This search targets a minimum direct gap of 4.07 eV (within 0.02 eV) for GaAlN2 (P3m1), varying the strain along [0001] under uniaxial stress. All runs use HSE06@PBE in GPAW 26.7.0. All structures had been relaxed with PBEsol before these calculations. Runs can be performed at -1, 0, +1 and +2 %, but not at any intermediate setting.

Starting at -1 %, we obtain 4.16 eV.

Starting from an extreme setting, the first result came out too high. This leaves the settings on one side only, and the next run, with 0 %, yields 4.07 eV. That result meets the target of 4.07 eV within the tolerance, and we stop after two runs.